The strain along [001] under uniaxial stress at which ScPt3 (Cu3Au type) reaches a target volume per atom

We determine the strain along [001] under uniaxial stress for which the volume per atom of ScPt3 (Cu3Au type) equals 15.858 Å³ within 0.010 Å³, and we do so by running PET-MAD-S 1.6 calculations in UPET 0.3.1. We can only run the calculations at 0, +1.5, +3 and +4.5 %.

At 0 %, our first run yields 15.775 Å³. So far the result is too low. We know that stretching a crystal usually gives it more volume. This points to +3 %, which yields 15.950 Å³.

A linear estimate from the last two points puts the target at about +1.4 %. The closest setting available is +1.5 %, and it yields 15.858 Å³. The result falls within the tolerance, so no further run is needed.